## Determination of the strain along [001] under uniaxial stress at which Ge (diamond) attains a specified mean nearest-neighbour distance

For Ge (diamond), the strain along [001] under uniaxial stress is to be found at which the mean nearest-neighbour distance equals 2.4678 Å within 0.0008 Å. Runs are made with r2SCAN in GPAW. Calculations are available only at the settings -2, -1, 0, +1 and +2 %.

A first calculation is made at 0 %, with the result 2.4600 Å. Because stretching a crystal usually moves its atoms apart, a value that is too low indicates on which side the search should continue. Accordingly, +1 % is tried next, and 2.4640 Å is obtained.

A linear estimate from the last two results places the target near +2.0 %. The closest setting available is +2 %, which yields 2.4683 Å. The result agrees with the target, 2.4678 Å, to within the tolerance. The search is therefore stopped.